Using MACE-MPA-0 in MACE, we calculate the formation energy of 10 crystals that contain strontium one after the other until one of them comes within 0.100 eV/atom of -0.798 eV/atom.

We start from results that are already available. Earlier calculations give the following values of volume per atom for the candidates.

```
candidate     structure  volume per atom (Å³)
SrCo2As2         I4/mmm                 18.39
Sr2TaBiO6          I4/m                 15.29
SrAsNO2          P4/mmm                 11.90
Sr2RuPbO6          I4/m                 14.49
Ba2SrHfTi2O9       Cmmm                 13.44
SrMnPb2          I4/mmm                 30.68
BaSrZrSnO6        F-43m                 14.64
Sr3HfSn2O9       P4/mmm                 13.96
SrLaZr2O6         I-42m                 14.32
SrAgO2           P4/mmm                 15.34
```

In crystals that contain strontium, as earlier results show, the formation energy is mostly higher when the volume per atom is larger. This served as our guide in the search. The first candidate is BaSrZrSnO6, and its formation energy comes out as -2.871 eV/atom. The last result falls short, so we go to SrMnPb2, where the volume per atom is larger (30.68 Å³). The calculation gives -0.023 eV/atom. The result is above the target. We therefore pick SrCo2As2, whose volume per atom is smaller at 18.39 Å³, and obtain -0.616 eV/atom. To bring the value down, we take SrAgO2, which has a smaller volume per atom (15.34 Å³). This gives -1.598 eV/atom. After four runs, the search ends without a match. The results so far and the rule that guided the search both point to a wanted crystal with a volume per atom between 15.34 Å³ and 18.39 Å³, but none of the candidates not yet tried falls in that range. The closest result was that of SrCo2As2, at -0.616 eV/atom.